### Screening films that contain calcium for a target density of states near the Fermi level

The question is which of 11 films that contain calcium has a density of states near the Fermi level of 1.208 states/eV per atom, within 0.030 states/eV per atom. The density of states near the Fermi level is calculated with PBEsol in Quantum ESPRESSO, one candidate after the other. Earlier calculations provide the mean nearest-neighbour distance for all candidates, as listed here.

| candidate | crystal structure | film | mean nearest-neighbour distance (Å) |
|---|---|---|---|
| CaYSi2(001) | – | 8 Å, Y at the surface | 2.7255 |
| CaSi(001) | – | 8 Å, Ca at the surface | 2.7248 |
| Ca3Co6Sb2As4(101) | – | 11 Å, Sb at the surface | 2.4186 |
| CaPd2Ge2(100) | I4/mmm | 4.3 Å | 2.5317 |
| CaMnSn(100) | P4/nmm | 4.4 Å | 2.7663 |
| CaHg(110) | CsCl type | 7.9 Å | 3.1683 |
| Ca3TlHg(100) | – | 8 Å, Tl at the surface | 3.1365 |
| Ca3Y2Si5(100) | – | 11 Å, Y at the surface | 2.7110 |
| BaSr2Ca(010) | – | 13 Å, Ca at the surface | 3.9289 |
| Sr4Ca6N5(11-20) | – | 9 Å, Sr at the surface | 2.3064 |
| CaPd2As2(100) | I4/mmm | 6.4 Å | 2.5721 |

Among films that contain calcium, a larger mean nearest-neighbour distance mostly goes with a higher density of states near the Fermi level. Earlier results show this, and the search uses it.

1. First candidate: CaMnSn(100). Result: 1.156 states/eV per atom.
2. This falls short. The next candidate, Ca3TlHg(100), has a larger mean nearest-neighbour distance of 3.1365 Å. Its result is 0.977 states/eV per atom.
3. The result for Ca3TlHg(100) does not follow the rule of thumb. So mean nearest-neighbour distance does not explain everything. The search continues. We continue with CaHg(110), whose mean nearest-neighbour distance is larger at 3.1683 Å, because the last result is too low. This yields 0.728 states/eV per atom.
4. The result for CaHg(110) moved away from the target, against the rule of thumb. So mean nearest-neighbour distance is not all that counts. The search goes on. Since the value lies below the target, I choose a crystal with a larger mean nearest-neighbour distance. This is BaSr2Ca(010) (3.9289 Å), which gives 1.199 states/eV per atom.

This is the crystal the search looked for.